### Tuning the density of BaZrO3 (cubic perovskite) by biaxial strain in the (110) plane

Using Quantum ESPRESSO 7.5 with PW91, runs at several values of the biaxial strain in the (110) plane are made until the density of BaZrO3 (cubic perovskite) is within 0.009 g/cm³ of 5.894 g/cm³. Runs are available only at the following settings: 0, +0.8, +1.6 and +2.4 %.

At 0 %, the starting point, the result is 6.078 g/cm³. Going to +1.6 % is the natural next step, because the value is too high and stretching a crystal usually lowers its density. The run at +1.6 % gives 5.951 g/cm³. From a straight line through the two latest results, the target should be reached at roughly +2.32 %. At +2.4 %, the nearest setting available, the result is 5.889 g/cm³. This is close enough to 5.894 g/cm³, so no further runs are needed.